Worked example: tuning the maximum zone-centre phonon frequency without LO shift of BaB6 (Pm-3m) through the biaxial strain in the (110) plane

Using CP2K and PBE+D3(BJ), we search for the biaxial strain in the (110) plane at which BaB6 (Pm-3m) reaches a maximum zone-centre phonon frequency without LO shift of 1227 cm⁻¹ within 4 cm⁻¹. Calculations are available only at the following settings: -3.6, -2.4, -1.2 and 0 %.

At −1.2 %, the first result is 1151 cm⁻¹. Because the result is too low and one run gives no direction, we add a run at −2.4 %, which yields 1187 cm⁻¹. From a linear estimate based on the last two results, the target lies near −3.7 %. At −3.6 %, the closest setting, the result is 1228 cm⁻¹. That value lies close enough to the target of 1227 cm⁻¹, and the search stops after three runs.